## Finding the pressure that gives ScInN2 (P4/mmm) a chosen lattice parameter c

The aim of this experiment is to find the pressure at which ScInN2 (P4/mmm) has a lattice parameter c of 4.584 Å, with a tolerance of 0.002 Å. The runs use PBEsol in GPAW 26.7.0. Calculations are available only at the following settings: 0, 1.5, 3 and 4.5 GPa.

We begin at 0 GPa, which yields 4.598 Å. So far the result is too high. It is known that pressure usually shortens the lattice parameters. The search therefore continues with 3 GPa, and the calculation returns 4.573 Å. A linear estimate from the last two points puts the target near 1.7 GPa, so the run is made at 1.5 GPa, the closest setting available, and gives 4.585 Å. This value satisfies the tolerance, so the protocol stops at this point.

The table below lists all runs described above, in the order in which they were carried out.

```
pressure (GPa)  c (Å)
0               4.598
3               4.573
1.5             4.585
```